BaTiO3 (P4mm): in-plane stress controlled by biaxial strain in the (001) plane

The in-plane stress of BaTiO3 (P4mm) is to be brought to -2.2 GPa, within 0.5 GPa, by varying the biaxial strain in the (001) plane. Each run is a PBEsol calculation in VASP. Runs are possible only at the following settings: -1.5, -0.75, +0.75 and +1.5 %.

Starting at -1.5 %, the result is -4.6 GPa.
So far the value is too low, and more stretching needs more tensile stress. Hence the next run uses +0.75 %. Result: 2.2 GPa.
The last two runs give a linear estimate of about -0.71 %. At -0.75 %, the nearest available setting, the result is -2.3 GPa.
The target -2.2 GPa is met within the tolerance, and the search ends.